For VMnSbAs (P3m1), where does the Fermi velocity hit 2.29 ×10⁵ m/s, to within 0.01 ×10⁵ m/s, as we vary the pressure? We find out with PBEsol in GPAW 26.7.0. Keep in mind, though, that runs are possible at 0, 2, 4 and 6 GPa and nowhere in between.

The first run is at 0 GPa, and it comes out at 2.12 ×10⁵ m/s. An extreme setting was tried first, and its value is too low. The search therefore moves to the remaining side, starting with 2 GPa, which yields 2.22 ×10⁵ m/s. A straight line through the last two runs reaches the target at about 3.4 GPa. The nearest setting we can use is 4 GPa, and it gives 2.29 ×10⁵ m/s. So we have hit the target of 2.29 ×10⁵ m/s within the tolerance, and it took three runs in total.